Runs with PBEsol in GPAW determine the biaxial strain in the (0001) plane at which Al2O3 (R-3) has a minimum direct gap of 5.315 eV, within 0.030 eV. Only the settings -0.8, 0, +0.8 and +1.6 % are available for this search.

The first run, at 0 %, gives 5.730 eV. This is above the target. One run does not show which way to move, so a second run follows at +0.8 %. It gives 5.531 eV. A linear estimate from the last two runs puts the target near +1.67 %. The run at +1.6 %, the closest setting available, gives 5.301 eV. With this result inside the tolerance, the search concludes after three runs.